Dependence of the minimum direct gap of WSeS (P-3m1) on strain along [11-20] under uniaxial stress

A series of LDA calculations with FLEUR was used to identify the strain along [11-20] under uniaxial stress at which the minimum direct gap of WSeS (P-3m1) comes to 1.73 eV, within 0.01 eV. Structural relaxation had been carried out beforehand using PBE+D3(BJ). Calculations are available only at the following settings: -1.5, -0.75, 0, +0.75 and +1.5 %.

We began at 0 %, which yields 1.70 eV.
This lies below the target. A second run at −1.5 %, needed to determine the direction of change, yields 1.77 eV.
From a linear estimate based on the last two runs, the target should be reached near −0.64 %. The run at −0.75 %, the nearest available setting, gives 1.73 eV.
The search concludes at −0.75 %, whose value of 1.73 eV meets the target.